At which pressure does the lattice parameter c of YScSb4 (Amm2) reach 16.552 Å, within 0.020 Å? We answer this with PBE calculations in CP2K. The setting can take the values 0, 0.5, 1 and 1.5 GPa, and runs at intermediate settings are not possible.

A first run at 0 GPa yields 16.678 Å. So far the result is too high. It is known that pressure usually shortens the lattice parameters. This points to 1 GPa as the next setting, which yields 16.470 Å. Drawing a straight line through the last two points gives about 0.61 GPa. The nearest setting we can use, 0.5 GPa, yields 16.562 Å. This is within the tolerance, so the search stops here.